We searched for the biaxial strain in the (0001) plane at which GaInSbAs (R3m) had a mean nearest-neighbour distance of 2.570 Å, allowing a deviation of 0.002 Å. All runs used PET-MAD-S 1.6 in UPET 0.3.1. We could only run calculations at -4.5, -3, -1.5 and 0 %, so we limited the search to these settings.

We began with a run at -1.5 %, which gave 2.600 Å.

At this point the value was too high. We knew that stretching a crystal usually moves its atoms apart, so we chose -3 % as the next setting, on the side that this pointed to. It gave 2.584 Å.

A straight line through the last two runs reached the target at about -4.3 %. The nearest setting available was -4.5 %, which gave 2.569 Å.

That result fell within the tolerance of the target, and we ended the search after three runs.